# Cu2IrReN6 (R-3): the pressure required for a given lattice parameter c

The pressure at which the lattice parameter c of Cu2IrReN6 (R-3) reaches 13.44 Å, within 0.02 Å, was determined by calculations with PET-OMat-S in UPET 0.3.1. Calculations are restricted to the settings 0, 4, 8, 12 and 16 GPa, and no others can be run.

A first run was made at 0 GPa and gave 13.79 Å. It is known that pressure usually shortens the lattice parameters. With the current value too high, the search was therefore moved to 8 GPa, where 13.56 Å was found.

A straight line through the last two results gives about 12.2 GPa for the target. The nearest available setting is 12 GPa, which gave 13.45 Å. This agrees with the target of 13.44 Å within the tolerance. In total, three runs were made.